**Finding the strain along [010] under uniaxial stress that gives Sr2TaAlO6 (C2/m) a chosen volume per atom**

Using PBEsol in VASP, we look for the strain along [010] under uniaxial stress at which Sr2TaAlO6 (C2/m) reaches a volume per atom of 11.86 Å³, allowing a deviation of 0.01 Å³. We cannot choose the setting freely, because runs are possible only at -1.5, 0, +1.5 and +3 %.

The search begins at 0 %, where the value is 11.76 Å³.

As stretching a crystal usually gives it more volume, and the present value is too low, the search moves towards +3 %. With this setting we obtain 11.96 Å³.

A linear estimate based on the last two runs places the target at roughly +1.5 %. At +1.5 %, the closest setting we can use, the result is 11.86 Å³.

This meets the target. The setting sought is +1.5 %, with 11.86 Å³, found after three runs.

The runs described above are listed in the next table in the order in which they were made.

| strain (%) | volume per atom (Å³) |
|---|---|
| 0 | 11.76 |
| 3 | 11.96 |
| 1.5 | 11.86 |